### Screening crystals that contain gold by mean nearest-neighbour distance

Among 14 crystals that contain gold, we look for a mean nearest-neighbour distance of 2.66 Å within 0.01 Å, running PBEsol calculations in VASP 6.6.1 for one candidate at a time. The table below lists the mean atomic mass of each candidate, which is already known.

| candidate | mean atomic mass (u) |
|---|---|
| In2CuAu (P-3m1) | 122.5 |
| RbAuCl3 (C2/m) | 77.8 |
| NiAuPd2 (P3m1) | 117.1 |
| Zr2InCoAu (Cmmm) | 110.6 |
| AgAuPd2 (Pmm2) | 129.4 |
| NiAu (C2/m) | 127.8 |
| InAu (P6/mmm) | 155.9 |
| NiAu3Sn4 (Pmma) | 140.6 |
| InNi2Au2Pd2Ge (P3m1) | 114.0 |
| CuAuAs (P4/nmm) | 111.8 |
| Cu3Au3Sn2 (R-3m) | 127.4 |
| Y2AgAu (Heusler) | 120.7 |
| AuPt3 (Cmmm) | 195.6 |
| In4AuPd (P4/mmm) | 127.1 |

For crystals that contain gold, earlier results show that the mean nearest-neighbour distance mostly rises with the mean atomic mass, with a higher mean atomic mass giving a larger mean nearest-neighbour distance. This steers the search.

First we calculate InAu and obtain 2.87 Å.

To bring the value down, we take In2CuAu, a crystal with a lower mean atomic mass of 122.5 u. The result is 2.66 Å.

With this result the crystal matches 2.66 Å, and the search stops after two runs.